Selecting one of the crystals that contain ruthenium by its mean nearest-neighbour distance

PET-OMat-S calculations in UPET are run on 10 crystals that contain ruthenium, one at a time, until one shows a mean nearest-neighbour distance of 2.69 Å within 0.01 Å.

The mean atomic mass of each candidate is known in advance and given below.

| candidate | mean atomic mass (u) |
|---|---|
| RuMo (CsCl type) | 98.5 |
| IrRu4 (P-3m1) | 119.3 |
| ZnFeRuGe (I4/mmm) | 73.7 |
| Rh2Ru (CdI2 type) | 102.3 |
| Ti3Al3RhRu5 (P4mm) | 69.4 |
| MnCo2Ni4Ru (P-4m2) | 63.6 |
| In3Ru (P4_2/mnm) | 111.4 |
| AlRu (CsCl type) | 64.0 |
| Hf3Ru3BiAsP (P-6) | 128.2 |
| CoNi3RuSi10 (Imm2) | 41.1 |

Earlier calculations on crystals that contain ruthenium show mean atomic masses and mean nearest-neighbour distances rising mostly together: a higher mean atomic mass tends to come with a larger mean nearest-neighbour distance. The search relies on this. We begin with Rh2Ru. Its mean nearest-neighbour distance comes out as 2.67 Å. This is too low, so the next candidate has a higher mean atomic mass: In3Ru, at 111.4 u. It gives 2.69 Å. This crystal is the one that was looked for, so the search ends after two runs.